In this exercise we look among 12 crystals of three elements for one with an elastic constant C44 of 24.38 GPa, within 4.00 GPa. The elastic constant C44 is calculated for one candidate at a time with PET-OMAD-S in UPET. The table below lists the mean nearest-neighbour distance of every candidate, taken from earlier calculations.

| candidate | mean nearest-neighbour distance (Å) |
|---|---|
| Zn3Al2Pt3 (R3m) | 2.4901 |
| AlIn4Sb5 (R3m) | 2.7709 |
| LiInTe2 (I-42d) | 2.7433 |
| TiNbN2 (R3m) | 1.9793 |
| MoSi4C5 (P3m1) | 1.8986 |
| LaAl2N3 (P-3m1) | 2.1606 |
| Al2SbAs (P-4m2) | 2.5318 |
| Li2GaPd (F-43m) | 2.6033 |
| ScGaAg2 (Heusler) | 2.8116 |
| AuRhPb4 (I422) | 2.9466 |
| ZrTiSi2 (P-6m2) | 2.5328 |
| InB3N4 (P-43m) | 1.7054 |

Among crystals of three elements, earlier results show that the elastic constant C44 is mostly lower when the mean nearest-neighbour distance is larger, which gives us a sensible order in which to test the candidates.

As a first candidate we take MoSi4C5, which gives 82.90 GPa.

Because the value is above the target, we look for a larger mean nearest-neighbour distance and take Zn3Al2Pt3 (2.4901 Å). Its result is 16.15 GPa.

Because the value is below the target, we look for a smaller mean nearest-neighbour distance and take LaAl2N3 (2.1606 Å). Its result is 69.49 GPa.

We were looking for a crystal that meets the target of 24.38 GPa, and three runs have not produced one. Following the rule that guided the search and taking the results so far into account, such a crystal would need a mean nearest-neighbour distance somewhere between 2.1606 Å and 2.4901 Å. None of the candidates still untried lies in that range, so the search closes here, with the 16.15 GPa of Zn3Al2Pt3 as the closest result.